The objective is a distance to the site's neighbours of 2.504 Å for Ni (hcp), to within 0.010 Å, by adjusting the share of Ni replaced by Pt. Each run is a PET-OMat-S calculation in UPET. Only the following settings can be evaluated: 0, 2.78, 4.17 and 6.25 %.

An initial run is made at 4.17 % and gives 2.543 Å. The value is too high, and one run alone does not indicate the direction of change. A second run at 6.25 % gives 2.546 Å. The previous change moved away from the target. A run on the other side, at 2.78 %, gives 2.536 Å. The last step went in the right direction but not far enough. The next run, at 0 %, gives 2.482 Å. Although the results for 0 % and 2.78 % enclose the target of 2.504 Å, neither lies within the tolerance, and no setting between them is available. The closest result is 2.482 Å, obtained with 0 %. A linear estimate puts the required setting at about 1.1 %.